We look for an elastic constant C13 of 104.78 GPa, within 4.00 GPa, among 8 crystals of space group I-4. Each candidate is calculated separately. The method is MACE-MPA-0, the program MACE. Below is the formation energy of each candidate, as found in earlier calculations.

```
candidate   formation energy (eV/atom)
Cd4SiGeO8                        -1.73
Li2GaInS4                        -1.00
Al5As4P                          -0.52
ScTaSi2O8                        -3.03
Be2GeSnBi4                        0.23
LaTaSi2O8                        -3.00
YTaSi2O8                         -3.05
ZrHfGe2O8                        -2.73
```

For crystals of space group I-4, earlier results link formation energy and elastic constant C13. Where the formation energy is higher, the elastic constant C13 is mostly lower. This helps us pick candidates.

Our first choice is Be2GeSnBi4. The calculated elastic constant C13 is 36.11 GPa. This is too low. So we pick a crystal with a lower formation energy: Cd4SiGeO8, with -1.73 eV/atom. It gives 71.38 GPa. This lies below the target. So we move to a lower formation energy. ZrHfGe2O8 has -2.73 eV/atom and gives 135.12 GPa. The search is over, and it found nothing. By the results and the search rule, the formation energy of the wanted crystal should be between -2.73 eV/atom and -1.73 eV/atom. No untried candidate has a value there. The best result was that of ZrHfGe2O8, which gave 135.12 GPa.